### Searching crystals that contain germanium for a wanted mean nearest-neighbour distance

Suppose we need a mean nearest-neighbour distance of 2.325 Å, within 0.030 Å, and have 11 crystals that contain germanium to choose from. Using PW91 in SIESTA 5.4.2, we calculate the mean nearest-neighbour distance of one candidate after another. This table lists the known mean atomic mass of each candidate.

| candidate | structure | mean atomic mass (u) |
|---|---|---|
| GeCO4 | Cc | 24.8 |
| GeSb2S4 | I-4m2 | 63.5 |
| Si2GeSn | R3m | 61.9 |
| Ti3Co3Si2Ge | P-6 | 49.9 |
| Nb3Ge | Pm-3n | 87.8 |
| Cs2Ge2Br3Cl3 | P-4m2 | 75.7 |
| CoNiSi2Ge2 | R-3m | 53.2 |
| HfGeO4 | P-4m2 | 52.5 |
| Ni2SiGe | Pmn2_1 | 54.5 |
| GeSn3O8 | Pmmm | 46.4 |
| Si9Ge | I-4m2 | 32.5 |

Among crystals that contain germanium, a higher mean atomic mass mostly goes with a larger mean nearest-neighbour distance, according to earlier results. This helps us choose.

First comes GeCO4: 1.535 Å. That is too low, so the next crystal should have a higher mean atomic mass: Si2GeSn, with 61.9 u. It gives 2.489 Å. The last two results give a linear estimate of about 55.5 u for the mean atomic mass. Of the remaining crystals, Ni2SiGe, at 54.5 u, is nearest, and it gives 2.340 Å. That matches 2.325 Å closely enough, and we have found our crystal.